# Finding a crystal with a given density among crystals of space group P-31m

The search covers 9 crystals of space group P-31m, with the goal of a density of 4.9 g/cm³ within 0.1 g/cm³. One candidate at a time is calculated with rVV10, run in the unnamed code. The mean atomic mass is already known for each candidate and is listed in the following table.

```
candidate  mean atomic mass (u)
ScVBr6                    71.92
ScSiTe3                   91.17
ScSiSe3                   61.99
VMoI6                    113.54
Ge2Te3                   105.61
VMoBr6                    78.29
ScSiS3                    33.84
InGeTe3                  114.05
AlSiTe3                   87.57
```

Previous work on crystals of space group P-31m indicates that a higher mean atomic mass usually accompanies a higher density. This relation helps decide which candidate to try next. The first candidate is Ge2Te3, and its density comes out as 5.7 g/cm³. The value is above the target. The next candidate therefore has a lower mean atomic mass: AlSiTe3, at 87.57 u, gives 4.9 g/cm³. This is the crystal the search was looking for, so no further candidates need to be checked.